**Searching crystals of space group P2_1 for a wanted transverse speed of sound**

I am searching 10 crystals of space group P2_1 for a transverse speed of sound of 1.79 km/s, within 0.09 km/s, calculating one candidate at a time with SevenNet-0 in SevenNet.

I collected the volume per atom of the candidates from earlier calculations:

| candidate | volume per atom (Å³) |
|---|---|
| Mg2SiSnN4 | 12.5 |
| CoRuSi2 | 12.1 |
| TiNbO4 | 12.1 |
| HfGeO4 | 25.6 |
| Ru2SiGe | 14.1 |
| YTaO4 | 12.3 |
| GaFe2Sb | 14.5 |
| SiGeN2O | 13.2 |
| Re2SiGe | 14.5 |
| Fe2SiGe | 11.8 |

Earlier results for crystals of space group P2_1 show that those with a larger volume per atom mostly have a lower transverse speed of sound. I use this to choose the next candidate.

I started with Fe2SiGe and got 2.56 km/s.

Too high. I moved to GaFe2Sb, whose volume per atom is larger (14.5 Å³), and got 1.79 km/s.

GaFe2Sb meets the target with 1.79 km/s, after two runs.